The search covers 10 films that contain molybdenum. Target: a maximum atomic spin moment of 2.448 μB, tolerance 0.100 μB. Each candidate is calculated separately with PBE in FLEUR. The crystal structures were relaxed beforehand with a different method, PBEsol. For each candidate, density of states near the Fermi level is already available from earlier calculations:

```
candidate        crystal structure                     film  DOS within 0.2 eV of the Fermi level (states/eV per atom)
Fe2Co3Mo(010)                    –  12 Å, Mo at the surface                                                      1.192
Nb2Mo3Si10(100)                  –   8 Å, Nb at the surface                                                      0.622
V2Mo3Si10(100)                   –    8 Å, V at the surface                                                      0.614
Fe2CoMo(110)                     –   8 Å, Mo at the surface                                                      1.215
MnMo(010)                     Cmmm                   12.7 Å                                                      1.104
Co3Mo(111)              Cu3Au type                    8.2 Å                                                      1.153
Fe3Ni2Mo3(111)                   –   8 Å, Mo at the surface                                                      1.106
TiWMoSi6(001)                    –  10 Å, Ti at the surface                                                      0.583
Fe3Co5Mo2(110)                   –  10 Å, Mo at the surface                                                      1.130
FeMo2(11-20)             CdI2 type                   10.9 Å                                                      0.839
```

The choice of candidate follows a trend seen in earlier results for films that contain molybdenum. There, a higher density of states near the Fermi level mostly comes with a larger maximum atomic spin moment.

The search starts with V2Mo3Si10(100), which gives 1.041 μB. The result is below the target, so the next candidate has a higher density of states near the Fermi level: FeMo2(11-20), at 0.839 states/eV per atom. It gives 2.453 μB. This crystal meets the target of 2.448 μB within tolerance. The search ends after two runs.